Adjusting the band gap of BaI2 (Pnma) by thickness of a film with (001) faces

This section follows a search for the thickness of a film with (001) faces at which the band gap of BaI2 (Pnma) equals 4.2 eV within 0.1 eV, using r2SCAN in GPAW 26.7.0. Before these calculations, the structures were relaxed with a different method, PBEsol. We cannot choose the setting freely, because runs are possible only at 5.3, 10.6, 15.9 and 21.1 Å.

At 21.1 Å, the starting point, the result is 3.7 eV.

Since the first run, made at the end of the range, gave a value that was too low, every setting that could raise it lies on the same side. We take 15.9 Å next and find 4.2 eV. With this value inside the tolerance, the search is complete after two runs.